Using LAMMPS with Stillinger-Weber, we search for the biaxial strain in the (0001) plane at which the density of Zn3CdSe2S2 (P3m1) comes to 5.07 g/cm³ within 0.01 g/cm³. We can run calculations at -3.6, -2.4, -1.2 and 0 %, and at no other settings.

Our first run is at 0 % and gives 4.92 g/cm³. It is well established that stretching a crystal usually lowers its density. With the current value too low, the sensible next choice is -2.4 %, and it yields 5.07 g/cm³. The result falls within the tolerance, which completes the search in two runs.